# Finding the strain along [1-100] under uniaxial stress that gives VWSe2S2 (P-6m2) a chosen uniaxial stress

We want to know the strain along [1-100] under uniaxial stress at which VWSe2S2 (P-6m2) has a uniaxial stress of -4.10 GPa, to within 0.40 GPa. The runs below were done with PBE+D3(BJ) in VASP 6.6.1. Results can be looked up for the settings -2, -1, +1 and +2 %, but not for any intermediate setting.

Starting at +1 %, we obtain 1.82 GPa. Given that the value is too high and that more stretching needs more tensile stress, the appropriate next setting is -1 %. It yields -1.93 GPa.

A straight line through the last two runs reaches the target at about -2.2 %. The nearest setting available is -2 %, which gives -3.93 GPa. This is within the tolerance, so the search stops here.

The table below lists every run described above, in the order in which it was made.

```
strain (%)  uniaxial stress (GPa)
1                            1.82
-1                          -1.93
-2                          -3.93
```